Which of 11 crystals of two elements reaches a density of 8.4 g/cm³, to within 0.3 g/cm³? Candidates are calculated in turn with HSE06 in the unnamed code. The search can draw on the mean atomic mass, which is known for every candidate:

| candidate | structure | mean atomic mass (u) |
|---|---|---|
| Cu3Ge | Cu3Au type | 66 |
| Ta4Al3 | P6/mmm | 115 |
| HfS | NiAs type | 105 |
| Cu2Pd | I4/mmm | 78 |
| Au5Pt3 | R-3m | 196 |
| CuPd | CsCl type | 85 |
| Nb3Mo | Fm-3m | 94 |
| In2O3 | R-3c | 56 |
| Au7Sn | Fm-3m | 187 |
| NbMo3 | Fm-3m | 95 |
| WAs2 | C2/m | 111 |

The choice is guided by earlier results for crystals of two elements: in these, a higher mean atomic mass mostly comes with a higher density. The first candidate is Nb3Mo, with a density of 9.1 g/cm³. The value is too high, which points to a lower mean atomic mass. The next candidate, CuPd at 85 u, gives 10.4 g/cm³. The step to CuPd led away from the target, against the rule of thumb, so the mean atomic mass cannot be the whole story. The search carries on. With the result above the target, the search moves to a lower mean atomic mass and takes In2O3 (56 u), which gives 7.3 g/cm³. Following a straight line through the two latest results, the target lies at a mean atomic mass near 66 u, so Cu3Ge (66 u), the nearest remaining candidate, is tried and gives 8.6 g/cm³. This crystal meets the target of 8.4 g/cm³, so the search ends after four runs.